The aim is to find, among 16 crystals that contain chlorine, a crystal whose density equals 4.2 g/cm³ to within 0.2 g/cm³. Candidates are evaluated successively by SevenNet-l3i5+D3(BJ) calculations with SevenNet. The table below lists the previously known mean atomic mass of each candidate.

| candidate | structure | mean atomic mass (u) |
|---|---|---|
| Cd2AsCl | R3m | 83.80 |
| CdCl2 | R-3m | 61.10 |
| ScTaCl8 | P2 | 50.95 |
| LiBiSCl2 | Cmcm | 63.78 |
| ZrHfI4Cl4 | P2 | 91.91 |
| Cs3NiCl5 | I4/mcm | 70.52 |
| CsGeCl3 | R3m | 62.38 |
| SiCl3 | C2/m | 33.61 |
| Na5Cl4F | I4/mmm | 27.57 |
| LaClO | P4/nmm | 63.45 |
| BaSrIClF2 | Pm | 70.88 |
| CuTe2Cl | P2_1/c | 88.55 |
| K2CaH2Cl2 | P4/mmm | 27.31 |
| HfTiCl8 | P2 | 51.00 |
| Cs2NaLaBr4Cl2 | I4/mmm | 81.82 |
| ZrHfN2Cl2 | R3m | 61.44 |

Earlier results for crystals that contain chlorine show that those with a higher mean atomic mass mostly also have a higher density. This tendency guides the choice of candidates. Calculation of the density of BaSrIClF2, the first candidate, gives 4.7 g/cm³. The result being too high, the search proceeds to LaClO, whose mean atomic mass of 63.45 u is lower. It returns 5.5 g/cm³. For LaClO, the value departed from the target against expectation, so the mean atomic mass alone does not determine the outcome. The search proceeds nonetheless. With the result too high, ScTaCl8 is selected for its lower mean atomic mass (50.95 u). Its calculated value is 3.2 g/cm³. A linear estimate places the target at a mean atomic mass of about 56.38 u. Among the candidates still available, CdCl2 (61.10 u) lies nearest and returns 4.1 g/cm³. Accordingly, this is the crystal in question, and the search ends here.